# Candidates for a given bulk modulus from crystals of space group Pm

This search covers 10 crystals of space group Pm. The target is a bulk modulus of 102 GPa, within 4 GPa. MACE-MPA-0 calculations in MACE are run for one candidate at a time.

Earlier calculations give the volume per atom for every candidate. The following table lists them.

| candidate | volume per atom (Å³) |
|---|---|
| AlGa2InBi2As2 | 29.86 |
| Si5Ge5Pb2 | 24.76 |
| Ga2In2Sb3As | 31.50 |
| TiPt3Si3Ge | 15.64 |
| Zn3Ag3Sn2 | 19.62 |
| Zn2Cd2Se3S | 25.94 |
| CoNiPd2Si2Sn2 | 16.05 |
| NiAu2PdSi4 | 15.13 |
| NiPd3Pt4Si8 | 14.69 |
| Pd4SiGe3 | 15.99 |

Earlier results for crystals of space group Pm show that those with a larger volume per atom mostly have a lower bulk modulus. This trend guides the choice of candidates. Candidate one is AlGa2InBi2As2. Its calculated bulk modulus is 44 GPa. The value is below the target. The next candidate needs a smaller volume per atom. Si5Ge5Pb2 has 24.76 Å³ and gives 62 GPa. Too low, so we move to a smaller volume per atom. The candidate is Zn3Ag3Sn2, at 19.62 Å³. The calculation yields 52 GPa. The result for Zn3Ag3Sn2 moved away from the target, against the rule of thumb. So volume per atom is not all that counts. To raise the result, I turned to NiPd3Pt4Si8, which has a smaller volume per atom of 14.69 Å³. Its result is 169 GPa. A straight line through the last two results puts the target at a volume per atom of about 17.51 Å³. Of the crystals left, CoNiPd2Si2Sn2 comes nearest with 16.05 Å³, and it gives 104 GPa. This is the crystal that was looked for. No further candidates need to be checked.